### Searching crystals of two elements for a target density

The target is a density of 10.5 g/cm³, within 0.5 g/cm³. There are 15 crystals of two elements to choose from. Candidates are calculated one by one, using SCAN in VASP. For each candidate, the mean atomic mass is known in advance. It is shown below.

| candidate | structure | mean atomic mass (u) |
|---|---|---|
| InN | rock salt | 64.41 |
| TiGe | rock salt | 60.25 |
| BSb | zinc blende | 66.28 |
| CdTe | zinc blende | 120.00 |
| PrCd3 | Fm-3m | 119.53 |
| GePb | P3m1 | 139.91 |
| MnIr3 | P6_3/mmc | 157.90 |
| CaO | rock salt | 28.04 |
| Mg3In | P6_3/mmc | 46.93 |
| Co2Ir | I4/mmm | 103.36 |
| MgPd3 | Cu3Au type | 85.89 |
| Zr3P4 | I-43d | 56.80 |
| MnAu4 | I4/m | 168.56 |
| CuPt | NiAs type | 129.31 |
| Si2Sn | I4_1/amd | 58.29 |

The choice is guided by earlier results. In crystals of two elements, the mean atomic mass and the density mostly rise together. A higher mean atomic mass points to a higher density.

The first candidate is Zr3P4. Its density comes out at 5.4 g/cm³. That is too low. So the next crystal should have a higher mean atomic mass. The choice is Co2Ir, with a mean atomic mass of 103.36 u. It gives 14.7 g/cm³. A straight line through the last two results puts the target at a mean atomic mass of about 82.33 u. Among the crystals left, MgPd3 comes nearest, at 85.89 u. It gives 9.5 g/cm³. The search ends here without a match. The results so far and the guiding rule place the wanted mean atomic mass between 85.89 u and 103.36 u. No untried candidate falls in that range. The closest result came from MgPd3, with 9.5 g/cm³.